**Selecting a crystal by electron affinity from films with (11-20) faces**

To find which of 16 films with (11-20) faces has an electron affinity of 1.175 eV within 0.050 eV, I calculated the candidates one by one using CP2K at the PBE level. The crystal structures were relaxed beforehand with a different method, LDA.

Earlier calculations give the band gap for every candidate, as shown below.

| candidate | crystal structure | film | band gap (eV) |
|---|---|---|---|
| Al2InBSb4(11-20) | R3m | 8.4 Å | 0.6 |
| Zn3Cd2Se2S3(11-20) | R3m | 5.9 Å | 2.2 |
| Si2GeC(11-20) | P3m1 | 6.8 Å | 0.2 |
| Zn5Se2S3(11-20) | R3m | 5.7 Å | 2.5 |
| CdHgTeS(11-20) | P3m1 | 4.3 Å | 1.9 |
| Al2Ga3As2P3(11-20) | R3m | 7.8 Å | 1.2 |
| ZnS(11-20) | R3m | 5.6 Å | 2.8 |
| NaYF4(11-20) | – | 8 Å, Y at the surface | 6.2 |
| Cd3Te2Se(11-20) | P3m1 | 4.5 Å | 2.2 |
| CdSnTe2(11-20) | R-3m | 4.3 Å | 0.8 |
| Cd5Te4S(11-20) | R3m | 8.9 Å | 1.6 |
| CaZn2Sb2(11-20) | P-3m1 | 8.7 Å | 0.7 |
| MgGeO3(11-20) | R-3 | 7.4 Å | 2.8 |
| Ga2AsP(11-20) | R3m | 9.7 Å | 0.8 |
| Al5SbAs3P(11-20) | R3m | 8.1 Å | 0.9 |
| Ga3SbP2(11-20) | P3m1 | 7.9 Å | 0.9 |

Earlier results show a tendency among films with (11-20) faces: a larger band gap mostly goes with a smaller electron affinity. This served as a guide for the choice.

A first calculation for CdSnTe2(11-20) gave 4.028 eV.

As the result was above the target, the next candidate needed a larger band gap. NaYF4(11-20), with 6.2 eV, gave 1.143 eV.

Its value matches the target of 1.175 eV within the tolerance, so this is the crystal I was looking for.